Which of 15 arsenic-doped crystals has a change in volume per atom of 3.84 %, give or take 0.20 %? To answer this, we calculate the change in volume per atom of one candidate after another, using PBEsol in Quantum ESPRESSO 7.5.

For every candidate the distance to the site's neighbours is known from earlier calculations, and the table below summarises these values.

| candidate | crystal structure | defect | mean distance to neighbours (Å) |
|---|---|---|---|
| Cd3Te2Se | P3m1 | As-doped, cell of 36 atoms | 2.59 |
| NiSi2 | fluorite | As-doped, cell of 24 atoms | 2.41 |
| HfIrRu2O8 | Immm | As-doped, cell of 24 atoms | 2.36 |
| Cu2S | I4_1/amd | As-doped, cell of 24 atoms | 2.34 |
| Si3GeO8 | P-4 | As-doped, cell of 24 atoms | 2.33 |
| Zr2SN2 | C2/m | As-doped, +2.4% biaxial strain in the (11-20) plane, cell of 35 atoms | 3.21 |
| HgTe | wurtzite | As-doped, cell of 36 atoms | 2.57 |
| SiC | P6_3mc | As-doped, cell of 32 atoms | 1.94 |
| BN | zinc blende | As-doped, cell of 54 atoms | 1.83 |
| C | P6_3/mmc | As-doped, cell of 48 atoms | 1.80 |
| WSiGe | P4/nmm | As-doped, cell of 24 atoms | 2.67 |
| Cd3Se2S | P-3m1 | As-doped, cell of 24 atoms | 2.75 |
| CdHgTeS | P3m1 | As-doped, cell of 32 atoms | 2.56 |
| NiRuSi2 | P2_1 | As-doped, cell of 32 atoms | 2.66 |
| BeCo | CsCl type | As-doped, cell of 32 atoms | 2.28 |

For arsenic-doped crystals, earlier results suggest that a larger distance to the site's neighbours mostly goes with a smaller change in volume per atom. This trend helps us decide which candidate to try next.

As a first candidate we take As-doped CdHgTeS, which gives 0.36 %. Since we are below the target, the next candidate should have a smaller distance to the site's neighbours. We choose As-doped SiC, whose distance to the site's neighbours is 1.94 Å, and get 0.97 %. Because the value is below the target, we look for a smaller distance to the site's neighbours and take As-doped C (1.80 Å). Its result is 3.85 %. The search among the crystals is complete, since this one meets the target of 3.84 %.